Using GFN1-xTB in tblite 0.8.0, we vary the biaxial strain in the (001) plane for GeSiC2 (P-4m2) until its band gap comes to 2.171 eV, within 0.007 eV. We can run the calculations at -2.25, -1.5, -0.75 and 0 %, and at no other settings.

The search begins with a run at 0 %, which gives 2.217 eV. Since the first run already used a setting at the edge of the range and gave too high a value, only one direction is left. The run with -0.75 % gives 2.170 eV.

That is close enough to the target of 2.171 eV, and the search stops. If we interpolate between the runs, 2.171 eV itself corresponds to about -0.734 %.